At which share of Pt replaced by Ni does TiPtGe (half-Heusler) have a mean nearest-neighbour distance of 2.4678 Å, within 0.0070 Å? The calculations below, done with r2SCAN+rVV10 in VASP, answer this. Runs are possible only at 0, 25, 50, 75 and 100 %.

I started at 75 %, which gives 2.4527 Å. The value is too low. With only one run the direction is unknown, so I tried 100 %, which gives 2.4293 Å.

Drawing a straight line through the last two results puts the target near 59 %. I ran the nearest setting, 50 %, and got 2.4716 Å. That is close enough to 2.4678 Å, so no further runs are needed.